The search seeks, among 9 crystals that contain sulfur, one with a mean nearest-neighbour distance of 2.373 Å to within 0.010 Å, calculating each candidate in turn with AM05 in SIESTA.

For each candidate the mean atomic mass is known beforehand:

```
candidate           mean atomic mass (u)
TlBiSeS (C2/m)                     131.1
LiTi4CuS8 (F-43m)                   37.0
BaCu2S2 (I4/mmm)                    65.7
ZnPbS2 (R-3m)                       84.2
Ta2SbPS2 (Cm)                       96.5
In2TeS2 (I4_1md)                    84.3
Mg4Al6SO12 (I-43m)                  21.0
Zn4S3O (Pm-3m)                      46.7
CsS3Cl (R3m)                        52.9
```

For crystals that contain sulfur, earlier results indicate that the mean nearest-neighbour distance mostly rises with the mean atomic mass: a higher mean atomic mass usually means a larger mean nearest-neighbour distance. This informs the selection.

For CsS3Cl, the first candidate, the mean nearest-neighbour distance comes out as 2.537 Å. The value is too high. Zn4S3O is calculated next, because its mean atomic mass of 46.7 u is lower. The result is 2.428 Å. To lower the result, LiTi4CuS8, with a lower mean atomic mass of 37.0 u, is calculated next: 2.312 Å. No untried candidate has a mean atomic mass between 37.0 u and 46.7 u, the interval in which the sought crystal is expected to lie according to the results so far and the rule guiding the search. The search therefore closed with Zn4S3O as the closest case, at 2.428 Å.